### Tuning the minimum direct gap of Mg3CdTeS3 (P3m1) through the biaxial strain in the (0001) plane

For Mg3CdTeS3 (P3m1), where does the minimum direct gap hit 0.84 eV, to within 0.01 eV, as we vary the biaxial strain in the (0001) plane? We find out with WC in GPAW. The crystal structures were relaxed beforehand with r2SCAN, and these calculations start from those structures. We're limited here, because the only settings available for a run are -1, 0, +1 and +2 %.

We start at 0 %, which gives 0.88 eV. We're too high, and we need a second point to see the trend, so we run at -1 %. The result is 0.81 eV. Neither neighbouring setting does the job. The result for -1 % and the one for 0 % bracket the target of 0.84 eV, but both are outside the tolerance, so the search stops without a match. The nearer one is -1 %, at 0.81 eV, and interpolating linearly between them puts the target at about -0.6 %.